To identify, among 12 crystals that contain yttrium, a crystal with a mean nearest-neighbour distance of 3.120 Å to within 0.030 Å, PET-OMAD-S calculations in UPET 0.3.1 are carried out for one candidate after another.

The table below gives the mean atomic mass of each candidate, which is known in advance.

| candidate | structure | mean atomic mass (u) |
|---|---|---|
| LaYNb2O8 | C2 | 45.13 |
| NaY2CuS4 | Cmcm | 49.07 |
| YF3 | P-3m1 | 36.48 |
| YAgSn | P6_3mc | 105.16 |
| YGa2Pd | Cmmm | 83.69 |
| KYNiO3 | Imm2 | 39.12 |
| YTaS2 | R-3m | 83.49 |
| Y2Sc6AlInN10 | P1 | 36.47 |
| Y5Pb3 | P6_3/mcm | 133.27 |
| Na3LuY2S6 | C2/m | 51.18 |
| Y9Sc2InN12 | C2/m | 48.87 |
| Y9ScIn2N12 | C2/m | 51.78 |

For crystals that contain yttrium, previous results indicate that the mean nearest-neighbour distance tends to be larger when the mean atomic mass is higher. This tendency informs which candidate is tried.

The calculation for YF3, the first candidate, yields 2.237 Å.

The value lies below the target, and YAgSn, whose mean atomic mass of 105.16 u is higher, is tried next. The result is 2.855 Å.

Being too low, the result points towards a higher mean atomic mass. The choice falls on Y5Pb3 (133.27 u), which gives 3.112 Å.

The result agrees with the target of 3.120 Å to within the tolerance, so this crystal is the one required.